Target: a band gap of 5.422 eV for BeS (wurtzite), within 0.050 eV. I vary the pressure and calculate with GLLB-SC, using GPAW 26.7.0. The geometries come from an earlier PBE relaxation. My choice is limited to 0, 5, 10 and 20 GPa.

I begin with 0 GPa and get 5.734 eV.

I started at one end of the available settings and the value was too high. Every remaining setting lies on one side. With 5 GPa the value is 5.440 eV.

This result is within the tolerance, so no further runs are needed.